From 11 crystals with the cubic perovskite structure that contain fluorine, a crystal with a lattice parameter a of 4.3606 Å, within 0.0300 Å, is to be found. Candidates are calculated singly with r2SCAN in GPAW 26.7.0.

Each candidate is listed below together with its known mean atomic mass.

```
candidate	mean atomic mass (u)
TlSnF3	76.0
BaNaF3	43.5
KPtF3	58.2
CsCaF3	46.0
LiCdF3	35.3
RbSnF3	52.2
RbCdF3	51.0
BaLiF3	40.3
NaCaF3	24.0
NaMgF3	20.9
RbMnF3	39.5
```

In choosing among the candidates, use is made of the observation that, for crystals with the cubic perovskite structure that contain fluorine, a higher mean atomic mass mostly goes with a larger lattice parameter a.

First, RbSnF3 is calculated. Its lattice parameter a is 4.6869 Å. Since the value is too high, LiCdF3 is calculated next for its lower mean atomic mass of 35.3 u. The result is 4.3455 Å. The crystal sought is thus identified after two runs.